**The pressure at which W2Te3Se (P3m1) reaches a target density**

Which pressure gives W2Te3Se (P3m1) a density of 10.3 g/cm³, within 0.1 g/cm³? We address this with PBE+D3(BJ) calculations in the unnamed code. Calculations are available only at 0, 2, 4 and 6 GPa.

At 6 GPa, the first calculation yields 10.8 g/cm³. The current result is too high. It is known that pressure raises the density. This points to 2 GPa, which yields 10.3 g/cm³. The search is complete after two runs, as this result lies within the tolerance.